Which of 13 crystals of space group Cm that contain boron has a longitudinal speed of sound of 6.603 km/s, within a tolerance of 0.200 km/s? To answer this, the longitudinal speed of sound is computed for each candidate in turn with PET-OMat-S in UPET. The table below lists the mean nearest-neighbour distance of every candidate, taken from earlier calculations.

| candidate | mean nearest-neighbour distance (Å) |
|---|---|
| AlB5P2N4 | 1.60 |
| Al3GaB2As4P2 | 2.22 |
| AlB3Bi2As2 | 2.22 |
| Al2GaB3N6 | 1.65 |
| AlB3AsN3 | 1.59 |
| YInB2N4 | 1.68 |
| Sc4GaB2N7 | 1.82 |
| YSc4B2N7 | 1.87 |
| MnFe2CoB2 | 2.14 |
| Al2InB3Sb3As3 | 2.31 |
| AlInB2Sb4 | 2.43 |
| Al2InB3SbAs5 | 2.23 |
| AlGa2B3N6 | 1.65 |

Among crystals of space group Cm that contain boron, previous calculations indicate that a larger mean nearest-neighbour distance generally accompanies a lower longitudinal speed of sound. The search is directed accordingly.

1. Starting with AlInB2Sb4, the calculated longitudinal speed of sound amounts to 4.152 km/s.
2. As the result is too low, MnFe2CoB2 is chosen next, its mean nearest-neighbour distance of 2.14 Å being smaller. It produces 6.734 km/s.

The value lies within the tolerance of the target, and the crystal sought has been identified after two runs.